In this protocol the formation energy of 13 crystals that contain molybdenum is calculated one crystal after the other with r2SCAN+D3(BJ) in GPAW until one of them reaches -0.926 eV/atom within 0.020 eV/atom. Earlier calculations provide the mean nearest-neighbour distance for every candidate, and these values are collected in the table below.

<table>
<tr><th>candidate</th><th>mean nearest-neighbour distance (Å)</th></tr>
<tr><td>WMo3Se2S6 (Cm)</td><td>2.4203</td></tr>
<tr><td>TiMoS4 (P-6m2)</td><td>2.4136</td></tr>
<tr><td>NbWMo2Se8 (Pmm2)</td><td>2.5347</td></tr>
<tr><td>NbMoSe4 (P-3m1)</td><td>2.5600</td></tr>
<tr><td>WMo2S6 (P-6m2)</td><td>2.4016</td></tr>
<tr><td>NbMo3Se8 (Pmm2)</td><td>2.5354</td></tr>
<tr><td>WMoSeS3 (P3m1)</td><td>2.4238</td></tr>
<tr><td>MoTeSe (P6_3mc)</td><td>2.5946</td></tr>
<tr><td>NbW2MoS8 (Pmm2)</td><td>2.4112</td></tr>
<tr><td>TaMoTe2Se2 (P3m1)</td><td>2.6264</td></tr>
<tr><td>NbMoTe2Se2 (P3m1)</td><td>2.6282</td></tr>
<tr><td>ReMoSe4 (Cm)</td><td>2.4996</td></tr>
<tr><td>Mo2TeSe2S (Pm)</td><td>2.5171</td></tr>
</table>

The choice of candidate follows a trend seen in earlier results for crystals that contain molybdenum: where the mean nearest-neighbour distance is larger, the formation energy is mostly higher as well. The first candidate is TaMoTe2Se2, for which the formation energy comes out as -0.577 eV/atom. The result is above the target, so we continue with ReMoSe4, a candidate with a smaller mean nearest-neighbour distance (2.4996 Å), and obtain -0.472 eV/atom. For ReMoSe4 the result departs from the target instead of approaching it, so the mean nearest-neighbour distance cannot be all that matters. The search goes on from here. Since the result lies above the target, we turn to a crystal with a smaller mean nearest-neighbour distance, namely NbW2MoS8 at 2.4112 Å. It gives -1.089 eV/atom. From the last two results on a straight line, the target lies at about 2.4346 Å in mean nearest-neighbour distance. The run on WMoSeS3 (2.4238 Å) gives -0.939 eV/atom. The crystal therefore matches the target within the tolerance and is the one the search was looking for.